## Search among crystals that contain niobium for a specified value of the formation energy

Among 14 crystals that contain niobium, the one with a formation energy of −0.617 eV/atom, within 0.100 eV/atom, is sought. The formation energy is calculated for one candidate at a time with LDA in SIESTA. The candidates are listed below together with their volume per atom, taken from earlier calculations.

```
candidate	volume per atom (Å³)
Ba2NbSnO6 (P4/mmm)	13.9
TaNbPdS6 (Cm)	18.0
Ta2Nb2MoC5 (R-3m)	10.7
Nb7MoN8 (P2/m)	10.3
NbSbP2Br2 (P-6m2)	20.9
Ta2Nb3As5 (R-3m)	17.6
NbW (CsCl type)	16.2
NbCoMo (Ima2)	14.1
TaNbSe5 (I4mm)	38.3
Sc2TaNbO8 (Immm)	11.5
Nb3WO8 (Cmmm)	11.3
TaNbMo2As8 (Cm)	17.1
TaNbSe8 (P422)	22.1
TaNbAl2O8 (Cm)	11.5
```

For crystals that contain niobium, a larger volume per atom has been found in earlier results to go mostly with a higher formation energy, and the selection was guided accordingly. Starting with Nb3WO8, a value of −2.821 eV/atom is obtained. A crystal with a larger volume per atom is required because the result lies below the target. TaNbSe8, with a volume per atom of 22.1 Å³, is calculated next and gives −0.552 eV/atom. This is within the tolerance of the target, −0.617 eV/atom, and this crystal is therefore identified as the one sought. The search ended after two runs.